Using GPAW and HSE06@PBE, the band gap is calculated for candidates from a set of 12 crystals that contain aluminium, one at a time, until a value within 0.1 eV of 1.4 eV is found. Prior to these calculations, all structures were relaxed with PBEsol. Known values of mean atomic mass for all candidates:

| candidate | structure | mean atomic mass (u) |
|---|---|---|
| Al2GaN3 | Cm | 27.6 |
| Al3InP4 | Pm | 40.0 |
| La3Al3N2O6 | Cm | 44.4 |
| Al5SbAs2P2 | P1 | 46.8 |
| TaAlN2O | C2/m | 50.4 |
| AlGaHgS4 | I-4 | 60.8 |
| RbAlH4 | I-4m2 | 19.4 |
| Al6Sb3AsP2 | P31m | 55.3 |
| Zn6AlGa2BN8 | P1 | 37.9 |
| AlGaTlP3 | Imm2 | 65.7 |
| Al2Te3 | R3 | 87.4 |
| Al2BAsP2 | I-4m2 | 33.6 |

For crystals that contain aluminium, earlier results indicate that mean atomic mass and band gap mostly move in opposite directions: a higher mean atomic mass goes with a smaller band gap. This relation is used to select candidates. Run 1, La3Al3N2O6: 3.7 eV. To lower the result, Al2Te3 is chosen, whose mean atomic mass is higher (87.4 u). Its value is 1.4 eV. This crystal meets the criterion, which concludes the search.